### Volume per atom of InCuTe2 (I-42d) as a function of strain along [001] under uniaxial stress

The question is which strain along [001] under uniaxial stress brings the volume per atom of InCuTe2 (I-42d) to 31.09 Å³, with a tolerance of 0.01 Å³. It is answered with PET-OMat-S calculations in UPET 0.3.1. Only the following settings can be computed: -2.25, -1.5, -0.75 and 0 %.

The search begins at 0 %, which gives 31.17 Å³. So far the result is too high. It is known that stretching a crystal usually gives it more volume. This points to −0.75 % as the next setting, and it gives 31.11 Å³. The change was in the right direction but too small. A run further on, at −1.5 %, gives 31.06 Å³. The results for −1.5 % and −0.75 % enclose 31.09 Å³, yet both fall outside the tolerance, and these two settings are neighbours. The best available result is therefore 31.11 Å³, from −0.75 %. On a straight line between the two, the target is reached at about −1.05 %.

For reference, all runs are tabulated below in the order of execution.

| strain (%) | volume per atom (Å³) |
|---|---|
| 0 | 31.17 |
| −0.75 | 31.11 |
| −1.5 | 31.06 |